We look for the biaxial strain in the (010) plane that gives TiBr2F2 (Cmmm) a density of 3.252 g/cm³, to within 0.007 g/cm³. Each run is an optB88-vdW calculation in SIESTA. For this search, the available settings are -0.8, 0, +0.8 and +1.6 %. Values in between cannot be calculated.

At 0 %, the first run gives 3.349 g/cm³. Here the result is too high. It is known that stretching a crystal usually lowers its density. Following this, we try +1.6 %. It yields 3.257 g/cm³. It meets the tolerance. In total the search took two runs.